### Selecting from point defects in crystals that contain germanium by defect formation energy

Which of 12 point defects in crystals that contain germanium has a defect formation energy of 6.7 eV, to within 0.4 eV? Each candidate is calculated in turn with PBE in VASP. The outward shift of the neighbours of each candidate, known from earlier calculations, is listed below.

```
candidate	crystal structure	defect	mean outward shift of neighbours (Å)
Mg4SiGe	P4/mmm	Ge-on-Si antisite, cell of 24 atoms	0.009
SiGeSn	P3m1	Si-on-Sn antisite (next to 1 Ge and 3 Si), cell of 36 atoms	-0.183
Si2Ge3Sn	P3m1	Si vacancy (site 2 of 2), cell of 23 atoms	-0.163
NiPd2IrGe2	P-4m2	Pd vacancy, cell of 23 atoms	-0.007
SiGe5N8	Pm	Ge vacancy (site 3 of 5), cell of 27 atoms	-0.025
MoSiGe	I4mm	Mo vacancy, cell of 26 atoms	-0.017
GeSn3O8	Cmmm	Sn vacancy (site 1 of 2), cell of 23 atoms	0.077
MgGeN2	R-3m	N vacancy, cell of 27 atoms	0.028
Li2GeTeO6	R3	Ge vacancy, cell of 39 atoms	0.139
W3Si5Ge	Cm	Si vacancy (site 3 of 5), cell of 26 atoms	-0.028
Ge3Sn3N8	R3	Ge vacancy, cell of 27 atoms	0.274
Zr3Ag4Ge2	P-62m	Ge vacancy, cell of 26 atoms	-0.072
```

For point defects in crystals that contain germanium, previous results suggest that the defect formation energy is mostly higher when the outward shift of the neighbours is larger, and the candidates are chosen with this in mind.

1. The first calculation, for the Si-on-Sn antisite in SiGeSn, gives a defect formation energy of 0.0 eV.
2. The value is below the target. The next candidate has a larger outward shift of the neighbours: the N vacancy in MgGeN2, at 0.028 Å, which gives 3.2 eV.
3. A linear estimate from the last two results points to an outward shift of the neighbours of roughly 0.259 Å. The closest remaining candidate is the Ge vacancy in Ge3Sn3N8, at 0.274 Å, which gives 6.9 eV.

With this result the crystal sought has been found, and the search ends.